### Density of Mo (bcc) as a function of share of Mo replaced by W

At which share of Mo replaced by W does the density of Mo (bcc) come to 18.937 g/cm³, within 0.400 g/cm³? Calculations with r2SCAN in VASP give the answer. Calculations are available only at the following settings: 0, 25, 50, 75 and 100 %.

A first calculation at 75 % yields 16.906 g/cm³. This value is too low. With only one run we cannot tell in which direction to move, so we try 50 % next and get 14.671 g/cm³. From a linear estimate based on the last two runs, the target should lie at about 98 %. Running at 100 %, the closest available setting, gives 19.122 g/cm³. With this result the target of 18.937 g/cm³ is met, and the search ends.

Here are all the runs from this section, in the order they were made.

| share replaced (%) | density (g/cm³) |
|---|---|
| 75 | 16.906 |
| 50 | 14.671 |
| 100 | 19.122 |